We want the shear strain between [001] and [110] at which the mean nearest-neighbour distance of GaSb (zinc blende) reaches 2.6469 Å, within 0.0010 Å, and we find it with PBE0 calculations in VASP 6.6.1. The settings we can actually compute are 0, +1.2, +2.4 and +3.6 %, and that is the full list.

We begin with 0 %, which gives 2.6539 Å. Starting at an end of the range, we get a value that is too high. That leaves one direction to search in. +2.4 % comes next and gives 2.6408 Å.

A straight line through our last two results says about +1.3 %. We pick +1.2 %, the setting nearest to it, and get 2.6474 Å. With 2.6474 Å at +1.2 %, we meet the target of 2.6469 Å and stop.

Here are all the runs we just went through, in the order we made them.

\begin{tabular}{lr}
\hline
strain (\%) & mean nearest-neighbour distance (Å) \\
\hline
0 & 2.6539 \\
2.4 & 2.6408 \\
1.2 & 2.6474 \\
\hline
\end{tabular}